### Screening of crystals that contain selenium for a given maximum zone-centre phonon frequency without LO shift

Calculations with LDA in CP2K were used to find which of 9 crystals that contain selenium has a maximum zone-centre phonon frequency without LO shift of 475.1 cm⁻¹, within 10.0 cm⁻¹. We calculated one candidate at a time.

The mean nearest-neighbour distance of each candidate is known from earlier calculations and is listed below.

| candidate | mean nearest-neighbour distance (Å) |
|---|---|
| TlAgSe2 (I-42d) | 2.597 |
| Zn2Sn2SeS3 (P3m1) | 2.429 |
| Bi2AsSeCl (I-4m2) | 2.967 |
| Y2CdSe4 (P3m1) | 2.611 |
| SnPbSeC (P3m1) | 2.395 |
| SnPbSeS (Pmm2) | 2.825 |
| Zn2TeSe (P3m1) | 2.471 |
| InSe (I4/mcm) | 2.787 |
| Rb4TiSe4 (P-43m) | 2.816 |

Earlier results for crystals that contain selenium show that those with a larger mean nearest-neighbour distance mostly have a lower maximum zone-centre phonon frequency without LO shift. This trend guides the choice of candidates.

1. We started with TlAgSe2, which gave 187.8 cm⁻¹.
2. Since the value was below the target, we chose a crystal with a smaller mean nearest-neighbour distance. The choice was SnPbSeC, at 2.395 Å, which gave 642.9 cm⁻¹.
3. A linear estimate based on the last two results points to a mean nearest-neighbour distance of about 2.469 Å. The next candidate was therefore Zn2TeSe, at 2.471 Å, which gave 223.6 cm⁻¹.
4. From the last two results, a linear estimate puts the target at a mean nearest-neighbour distance of roughly 2.425 Å. Among those left, Zn2Sn2SeS3 is nearest with 2.429 Å. It yielded 341.1 cm⁻¹.

After four runs, no candidate met the search criterion. The values obtained, together with the selection rule, place the mean nearest-neighbour distance of the sought crystal between 2.395 Å and 2.429 Å. No remaining untested crystal has a mean nearest-neighbour distance in that range. The nearest value, 341.1 cm⁻¹, was obtained for Zn2Sn2SeS3.